We seek the share of In replaced by Sc at which InAlN2 (P3m1) has a density of 3.37 g/cm³, to within 0.10 g/cm³. The density is calculated with PBE using the unnamed plane-wave code. Consider only 0, 33.3, 66.7 and 100 %, since runs at any other setting are not possible here.

The first run, at 33.3 %, gives 4.67 g/cm³.

The first value lies above the target. A second run at 0 % is needed to find the direction, and it yields 5.31 g/cm³.

The last step went the wrong way. The next run is therefore at 100 %, on the other side, and gives 3.31 g/cm³.

This lies within the tolerance, and the search ends.

Interpolated between the runs, the setting for exactly 3.37 g/cm³ is about 97.1 %.